**Finding the pressure that gives W4SeS7 (P3m1) a chosen effective hole mass**

Let me now determine at which pressure the effective hole mass of W4SeS7 (P3m1) equals 0.79 mₑ to within 0.01 mₑ. I calculate it with PBE+D3(BJ), running VASP. The runs I have available cover 0, 0.5, 1 and 2 GPa and nothing in between.

At 0 GPa I obtain 0.82 mₑ.

My first run used a setting at one end of the range, and the value came out too high. That leaves settings on one side only, so I try 0.5 GPa next, which gives 0.79 mₑ.

The result lies within the tolerance of the target, so I am done after two runs.